Using the unnamed code and HSE06, the Fermi velocity is calculated for candidates from a set of 8 crystals with the half-Heusler structure, one at a time, until a value within 0.100 ×10⁵ m/s of 10.995 ×10⁵ m/s is found. Table: mean nearest-neighbour distance of each candidate, taken from earlier calculations.

```
candidate,mean nearest-neighbour distance (Å)
InNiSn,2.6672
PdPtSi,2.4572
InAuSn,2.8780
InCuSn,2.7683
CoPtSi,2.3570
LiInSn,2.8081
PtRhSi,2.4241
PtSiGe,2.5445
```

In earlier results for crystals with the half-Heusler structure, crystals with a larger mean nearest-neighbour distance mostly also had a higher Fermi velocity, and this is used to direct the search.

The first candidate is PdPtSi. Its Fermi velocity is 7.505 ×10⁵ m/s. Below target. Selecting a larger mean nearest-neighbour distance: LiInSn, mean nearest-neighbour distance 2.8081 Å, result 12.482 ×10⁵ m/s. A straight line through the last two results puts the target at a mean nearest-neighbour distance of about 2.7033 Å. Of the remaining candidates, InNiSn (2.6672 Å) comes nearest. It gives 12.290 ×10⁵ m/s. The value is too high. PtSiGe, with its smaller mean nearest-neighbour distance of 2.5445 Å, is calculated next and yields 10.952 ×10⁵ m/s. This is the crystal that was looked for. No further candidates are examined.